Search for a given electronic permittivity among crystals of three elements

This entry seeks, among 12 crystals of three elements, one with an electronic permittivity of 3.727, within 0.200. The electronic permittivity is calculated for one candidate at a time with r2SCAN in the unnamed plane-wave code.

Below, the band gap of each candidate is given as found in earlier calculations.

\begin{tabular}{lrr}
\hline
candidate & structure & band gap (eV) \\
\hline
RbReO4 & I4\_1/a & 4.7 \\
Pb2SO5 & C2/m & 3.6 \\
TiSnO4 & I4\_1md & 2.2 \\
AlAgO2 & P6\_3/mmc & 1.9 \\
AlIn3P4 & P-43m & 1.7 \\
ZrHfO4 & Pmmn & 4.8 \\
Al3InAs4 & P-43m & 1.9 \\
Ti3SnO8 & Immm & 2.2 \\
LiNbO3 & R3c & 4.0 \\
Si2N2O & Cmc2\_1 & 5.6 \\
Zn6SeS5 & P31m & 2.6 \\
Al4AsP3 & R3m & 1.7 \\
\hline
\end{tabular}

Within crystals of three elements, earlier results link a larger band gap to a lower electronic permittivity in most cases, which guides the choice of candidates.

TiSnO4 comes first. Its electronic permittivity is 5.366.

Since the result exceeds the target, Pb2SO5 follows, its band gap being larger at 3.6 eV. The result is 3.808.

Here the crystal that was looked for is found, and no further candidates are needed.